Among 13 crystals of space group C2, one with a formation energy of −0.65 eV/atom, within 0.10 eV/atom, is sought. Candidates are calculated one at a time with SevenNet-l3i5 in SevenNet 0.13.0.

The table below lists the mean nearest-neighbour distance of every candidate, taken from earlier calculations.

| candidate | mean nearest-neighbour distance (Å) |
|---|---|
| Al3BiAs2O12 | 1.750 |
| YAlSi2O7 | 1.714 |
| TiSi2O6 | 1.653 |
| GeSnO4 | 1.830 |
| AlGa3Ag4Se8 | 2.503 |
| HfSi2O6 | 1.665 |
| Zr3Ge3N8 | 1.908 |
| HfSn3Se2S6 | 2.593 |
| Mg2Se3C2O3 | 1.613 |
| SiCO4 | 1.412 |
| ZrSi2O6 | 1.670 |
| Li4AlGa2InO8 | 1.882 |
| Cu3Au7 | 2.706 |

Earlier results for crystals of space group C2 show that those with a larger mean nearest-neighbour distance mostly have a higher formation energy. The choice of candidate follows this rule. The calculation for AlGa3Ag4Se8, taken first, yields −0.50 eV/atom. Too high. Moving to a smaller mean nearest-neighbour distance, the next candidate is Zr3Ge3N8 (1.908 Å), which gives −0.66 eV/atom. This is the crystal in question, and no further candidates need be examined.